Which biaxial strain in the (001) plane gives TiRh (P4/mmm) a volume per atom of 14.977 Å³, to within 0.008 Å³? This is determined by calculations with r2SCAN in GPAW 26.7.0. Only the settings 0, +1.2, +2.4 and +3.6 % are available for runs.

The first run, at 0 %, gives 14.837 Å³. Stretching a crystal usually gives it more volume. With the value too low, +1.2 % is the next setting, and it yields 14.937 Å³. The direction was right, but the step was too short. Continuing to +2.4 % gives 14.974 Å³. This matches the target within tolerance. Three runs in total.